Which of 14 crystals of space group I4/mmm comes to a mean nearest-neighbour distance of 2.34 Å, within 0.02 Å, was determined through successive SCAN calculations in VASP 6.6.1, one candidate per run.

Each candidate's mean atomic mass, which is known in advance, appears in the following table.

```json
[
  {"candidate": "Sr2SnO4", "mean atomic mass (u)": 51.1},
  {"candidate": "Cs2Pb2IBr5", "mean atomic mass (u)": 120.7},
  {"candidate": "Ba2SnO4", "mean atomic mass (u)": 65.3},
  {"candidate": "NbSi2", "mean atomic mass (u)": 49.7},
  {"candidate": "La2PdO4", "mean atomic mass (u)": 64.0},
  {"candidate": "Pt2W", "mean atomic mass (u)": 191.3},
  {"candidate": "LaCo2Ge2", "mean atomic mass (u)": 80.4},
  {"candidate": "SrFe2As2", "mean atomic mass (u)": 69.8},
  {"candidate": "Bi2SeO2", "mean atomic mass (u)": 105.8},
  {"candidate": "TlCu2Te2", "mean atomic mass (u)": 117.3},
  {"candidate": "ScCo2Si2", "mean atomic mass (u)": 43.8},
  {"candidate": "TaPt2", "mean atomic mass (u)": 190.4},
  {"candidate": "YRh2Si2", "mean atomic mass (u)": 70.2},
  {"candidate": "SrPd2Ge2", "mean atomic mass (u)": 89.1}
]
```

Earlier results for crystals of space group I4/mmm show that those with a higher mean atomic mass mostly have a larger mean nearest-neighbour distance, and this trend guided the choice. The initial candidate, NbSi2, has a calculated mean nearest-neighbour distance of 2.69 Å. As the value is above the target, ScCo2Si2 is chosen next for its lower mean atomic mass of 43.8 u, and it gives 2.35 Å. Its result meets the target of 2.34 Å within the tolerance, which identifies it as the crystal sought.